Choosing the biaxial strain in the (0001) plane that gives AgSbTeSe (P3m1) a wanted mean nearest-neighbour distance

The task is to find the biaxial strain in the (0001) plane that gives AgSbTeSe (P3m1) a mean nearest-neighbour distance of 2.940 Å. The result may differ from the target by 0.002 Å. Each run uses MACE-MPA-0 in MACE 0.3.16. The available settings are limited to -2, -1, 0, +1 and +2 %.

The first run is at 0 %. It gives 2.960 Å.

The current value is too high. From physics, stretching a crystal usually moves its atoms apart. The search therefore moves to −2 %. This run gives 2.941 Å. That meets the target of 2.940 Å. No further runs are needed.